## Search over strain along [0001] under uniaxial stress for the volume per atom of MgZrBi2 (R-3m)

Target: volume per atom of 27.18 Å³ for MgZrBi2 (R-3m), within 0.01 Å³. Setting to vary: strain along [0001] under uniaxial stress. Calculations with PBEsol in SIESTA 5.4.2. Settings are limited to -1, -0.5, 0, +0.5 and +1 %. Other values cannot be run.

At +1 % the value is 27.29 Å³.

+0.5 % is next, because stretching a crystal usually gives it more volume and the value so far is too high. It gives 27.26 Å³.

A line through the last two points hits the target near -0.83 %. Closest option is -1 %. Got 27.14 Å³.

By a straight line through the last two points, the target lies at about -0.50 %. The run at -0.5 %, the closest setting available, gives 27.18 Å³.

This meets the target of 27.18 Å³. Done after four runs.